The task here is to find the thickness of a film with (0001) faces at which the mean nearest-neighbour distance of MgSnO3 (R-3) comes to 2.039 Å, within 0.003 Å. We answer it by calculation with SevenNet-l3i5 in SevenNet. We are restricted to the settings 4.7, 9.4, 14.1 and 18.8 Å, since these are the only ones for which calculations can be run.

At 9.4 Å, the starting point, the result is 2.013 Å. That lies below the target, but from one point we cannot yet tell the direction. A second run at 14.1 Å gives 2.032 Å. This is closer, but not yet close enough. Going further in the same direction, to 18.8 Å, we obtain 2.040 Å. That is within the tolerance, and the search stops here.